Tuning the band gap of ZrHfTi2O8 (C222) through the strain along [010] under uniaxial stress

The question is at which strain along [010] under uniaxial stress the band gap of ZrHfTi2O8 (C222) reaches 2.910 eV, within 0.008 eV. It is answered by LAK calculations in VASP 6.6.1. All structures had been relaxed beforehand, with PBEsol. No settings other than -2, -1, 0, +1 and +2 % are accessible for the runs.

A starting run at -1 % yields 2.791 eV.

Too low a value is found, but one run does not show the direction. A second run at 0 % gives 2.832 eV.

About +1.9 % is obtained as a linear estimate from the last two runs. +2 % is the nearest setting available, and 2.913 eV is found there.

Since the tolerance is satisfied, the search stops at this point, after three runs.

The table below lists every run described above, in the order in which it was performed.

| strain (%) | band gap (eV) |
|---|---|
| -1 | 2.791 |
| 0 | 2.832 |
| 2 | 2.913 |